The task is to set the share of Sc replaced by Al so that the Debye temperature of ScN (rock salt) is 1172.2 K, give or take 10.0 K. We use PBE calculations in Quantum ESPRESSO. Only the following settings are possible for the runs: 0, 25, 50, 75 and 100 %.

At 0 %, the first run gives 879.0 K.

The search started at one end of the range, and the result was too low. That leaves only the settings on one side. I chose 25 % for the next run. The result was 916.2 K.

The direction was right, but the step was too small. A run at 50 %, further along, gives 968.3 K.

The last change was in the right direction. It was not enough, so we go on to 75 %. This gives 1047.6 K.

The result moved toward the target but fell short. We take a further step, to 100 %, and get 1171.0 K.

So the target of 1172.2 K is met within the tolerance. It took five runs.